**Screening of crystals of space group P1 that contain sulfur for a target transverse speed of sound**

Which of 13 crystals of space group P1 that contain sulfur has a transverse speed of sound of 1.603 km/s, within 0.050 km/s? The transverse speed of sound is calculated with PET-OMat-S in UPET 0.3.1, one candidate at a time.

Earlier calculations have given the mean nearest-neighbour distance for every candidate. These values are collected below.

\begin{tabular}{lr}
\hline
candidate & mean nearest-neighbour distance (Å) \\
\hline
MgZnCd2TeS3 & 2.476 \\
Li4SiGeS6 & 2.237 \\
Ba4SnPb3S8 & 2.841 \\
Zn4TeSe2S & 2.449 \\
Li2AlInSeS3 & 2.365 \\
Zn3Cd2HgS6 & 2.412 \\
MgZnCd2Te3S & 2.571 \\
ScAgTeS & 2.572 \\
Zn4Hg5Te6S3 & 2.592 \\
Li6Sb2Se5S & 2.554 \\
Zn2CdHgS4 & 2.414 \\
Zn3CdHg2S6 & 2.414 \\
Fe4Sb3AsS4 & 2.301 \\
\hline
\end{tabular}

For crystals of space group P1 that contain sulfur, a lower transverse speed of sound has mostly been found together with a larger mean nearest-neighbour distance in earlier results, and candidates are chosen on this basis. For Fe4Sb3AsS4, the first candidate, a transverse speed of sound of 3.572 km/s is calculated. As the value lies above the target, Zn4Hg5Te6S3 is selected, having a larger mean nearest-neighbour distance of 2.592 Å. It gives 1.600 km/s. The crystal looked for is thus identified, its result matching the target of 1.603 km/s.